Target: a mean nearest-neighbour distance of 1.90 Å, within 0.03 Å, among 11 crystals that contain aluminium. Candidates were calculated one by one with r2SCAN+rVV10 in the unnamed plane-wave code.

For all candidates the mean atomic mass is already available:

```
candidate         mean atomic mass (u)
Al3GaAs2P2 (R3m)                 45.31
Al4SbAsP2 (R3m)                  45.82
Al2CoO4 (spinel)                 25.27
Al2O3 (R-3c)                     20.39
AlBN2 (Pmm2)                     16.45
AlSbO3 (R3m)                     39.35
AlMo (R-3m)                      61.47
Al3Co (P4/mmm)                   34.97
AlInBiAs (R3m)                  106.43
AlGa6N7 (C2/m)                   38.81
Sc3AlInN5 (R3m)                  34.67
```

The choice is guided by earlier results for crystals that contain aluminium: in these, a higher mean atomic mass usually comes with a larger mean nearest-neighbour distance.

We began with AlBN2, which gives 1.53 Å. Too low. A higher mean atomic mass should help, so AlSbO3 (39.35 u) comes next, giving 1.89 Å. This is the crystal sought, so the search ends here.